### Searching among crystals that contain molybdenum for a chosen formation energy

This section searches 11 crystals that contain molybdenum for one with a formation energy of -2.505 eV/atom, to within 0.030 eV/atom. Candidates are calculated one at a time with rev-vdW-DF2 in VASP.

Earlier calculations provide the volume per atom of each candidate, and the table below summarises them.

```
candidate      structure  volume per atom (Å³)
WMo3Te6Se2            Cm                24.274
ZrMo3S8             Imm2                18.707
ReMoSe4            P-6m2                20.267
TaMoTe4            P-6m2                26.072
MoPbSe4             P3m1                23.475
Pt2Mo2Te3Se4S         Pm                22.645
WMoSe4             P-6m2                20.552
Mo4TeSe4S3          P3m1                20.011
ZrMoTeSe3           P3m1                23.554
ZrMo2O8            P-3m1                16.228
NbW2MoS8            P3m1                18.223
```

For crystals that contain molybdenum, it is known from earlier results that the volume per atom and the formation energy mostly rise together: those with a larger volume per atom tend to have a higher formation energy. This served as a guide in choosing.

The first calculation is made for ZrMo3S8 and gives -1.080 eV/atom.

With the result too high, ZrMo2O8 is chosen next for its smaller volume per atom of 16.228 Å³. It gives -2.526 eV/atom.

With this result the search is complete: this crystal is the one that was looked for, and it took two runs to find it.